## Searching films that contain yttrium for a wanted surface energy

The task was to find a crystal with a surface energy of 0.75 J/m², within 0.07 J/m², among 11 films that contain yttrium. Calculations used LDA in the unnamed code, one crystal after another.

The table shows the mean nearest-neighbour distance of the candidates, as found in earlier calculations.

| candidate | crystal structure | film | mean nearest-neighbour distance (Å) |
|---|---|---|---|
| YIr2Si2(100) | I4/mmm | 6.0 Å | 2.4673 |
| La2YScO6(010) | Cm | 5.6 Å | 2.1281 |
| YP(001) | rock salt | 14.0 Å | 2.7487 |
| Y2ScInN4(11-20) | R-3m | 5.0 Å | 2.1545 |
| LaYO3(001) | C2/m | 11.4 Å | 2.2459 |
| YB6(111) | Pm-3m | 4.7 Å | 1.7704 |
| YSc2In2N5(010) | Imm2 | 6.9 Å | 2.2399 |
| YBiTeO2(100) | I4mm | 7.8 Å | 2.3309 |
| YTaC2(11-20) | R-3m | 8.1 Å | 2.1896 |
| Y4Te4SeS(100) | Imm2 | 8.9 Å | 2.7920 |
| NaYAsBr(11-20) | R3m | 8.2 Å | 2.7451 |

For films that contain yttrium, earlier data linked mean nearest-neighbour distance and surface energy. A larger mean nearest-neighbour distance mostly came with a lower surface energy. That guided which candidate we tried.

We started with LaYO3(001). It gave 0.93 J/m². Above the target. A crystal with a larger mean nearest-neighbour distance was needed. We took YBiTeO2(100) (2.3309 Å), which gave 0.92 J/m². The result was above the target. We chose YIr2Si2(100), whose mean nearest-neighbour distance was larger at 2.4673 Å. It gave 2.44 J/m². YIr2Si2(100) did not follow the rule. Its result moved away from the target. Mean nearest-neighbour distance alone did not decide the outcome. We continued. Since the value lies above the target, we turn to a crystal with a larger mean nearest-neighbour distance, namely Y4Te4SeS(100) with 2.7920 Å, and obtain 0.72 J/m². That was within the tolerance, so this crystal was the one sought. No more crystals were tried.